Exercise: at which pressure does the bulk modulus of SrS (rock salt) reach 58 GPa, within 1 GPa? We answer this with PBEsol calculations in VASP. Consider only 0, 1, 2, 3 and 4 GPa, since runs at any other setting are not possible here.

Start with 0 GPa. The result is 53 GPa. The first value is too low, and it was obtained at an end of the range. Only one direction is left. Setting 2 GPa gives 62 GPa. Drawing a straight line through the last two results puts the target near 1.1 GPa. The closest setting available is 1 GPa. It gives 58 GPa. The tolerance is satisfied, and the search is complete.

The following table lists each run in turn, from first to last.

\begin{tabular}{lr}
\hline
pressure (GPa) & bulk modulus (GPa) \\
\hline
0 & 53 \\
2 & 62 \\
1 & 58 \\
\hline
\end{tabular}